The question here is which isotropic strain brings the volume per atom of PbS (rock salt) to 25.08 Å³, with a tolerance of 0.10 Å³. The runs were done with r2SCAN in the unnamed code. The set of possible settings is limited to -3, -2.5, -2, -1.5, -1, -0.5 and 0 %.

At 0 %, the first result is 26.66 Å³. The value so far is too high. Since a stretched lattice has more volume per atom, the next run uses -0.5 %, which gives 26.26 Å³. From the last two runs, a linear estimate places the target at about -1.98 %. At -2 %, the nearest available setting, we obtain 25.09 Å³. This result is close enough to 25.08 Å³, so we stop here.

The table below lists every run described above, in the order in which it was made.

```
strain (%)  volume per atom (Å³)
0                          26.66
-0.5                       26.26
-2                         25.09
```